Exercise: setting the lattice parameter a of SiGeSn2 (P-4m2) by changing the pressure

At which pressure does the lattice parameter a of SiGeSn2 (P-4m2) reach 4.1561 Å, within 0.0060 Å? We answer this with LDA calculations in CP2K 2026.2. In this exercise, calculations are limited to 0, 1.5, 3, 4.5 and 6 GPa.

At 0 GPa, the first calculation gives 4.2210 Å. We move to 3 GPa, since the value so far is too high and pressure usually shortens the lattice parameters. This run gives 4.1593 Å. This lies within the tolerance of the target, so no further runs are needed.